The question addressed here is at which biaxial strain in the (010) plane the density of Mg3ZnS4 (C2/m) equals 3.10 g/cm³ to within 0.01 g/cm³. Calculations with PET-OMat-S in UPET 0.3.1 are used to answer it. The available runs are restricted to the settings -2.4, -1.2, 0, +1.2 and +2.4 %.

Starting at 0 %, the calculation returns 3.15 g/cm³.
It is known that stretching a crystal usually lowers its density. With the present value too high, the appropriate next setting is +1.2 %, and it gives 3.10 g/cm³.
The result agrees with the target of 3.10 g/cm³ within the tolerance, so no further run is needed.